**Biaxial strain in the (001) plane as a means of setting the density of AlGaIn6N8 (Pm)**

At which biaxial strain in the (001) plane does the density of AlGaIn6N8 (Pm) come to 6.408 g/cm³, within 0.007 g/cm³? This question is addressed by PBE calculations performed with VASP 6.6.1. The settings considered here are limited to -1.5, -1, -0.5 and 0 %.

Starting at 0 %, we obtain 6.275 g/cm³.
The result to date is too low. It is established that stretching a crystal usually lowers its density, so the search continues with -0.5 %, for which a value of 6.318 g/cm³ is obtained.
A straight line through the last two runs reaches the target at approximately -1.55 %. The nearest available setting, -1.5 %, gives 6.406 g/cm³.
The target is reproduced within the tolerance, and the search terminates at this point.